The question was at which biaxial strain in the (100) plane the volume per atom of TaNb5P6 (Amm2) reaches 15.74 Å³, within 0.03 Å³. It was answered by calculations with r2SCAN in VASP. The settings at which runs are possible are limited to -3, -2, -1 and 0 %.

At 0 %, the first run gave 15.95 Å³. So far the value is too high. The next setting, -2 %, was picked on the side indicated by the fact that stretching a crystal usually gives it more volume, and it gave 15.54 Å³.

A linear estimate from the last two runs puts the target at about -1.0 %, so the nearest setting available, -1 %, was used next. It gave 15.74 Å³. The target is met at -1 %, where 15.74 Å³ was obtained. Three runs were needed in all.

The runs referred to above are summarised in the following table, in the order in which they were performed.

```
strain (%),volume per atom (Å³)
0,15.95
-2,15.54
-1,15.74
```